At which share of Be replaced by Al does the c-axis Drude plasma energy of BeNi (CsCl type) reach 7.10 eV, within 0.02 eV? I ran PBE calculations in VASP to find out. For this check, the available settings are 0, 33.3, 66.7 and 100 %, so the answer has to come from one of those.

Starting point 33.3 %, result 6.68 eV.

That's too low, and one run doesn't show which way to go, so the next is at 66.7 %. It gives 7.11 eV. This one is inside the tolerance, and the search ends with two runs.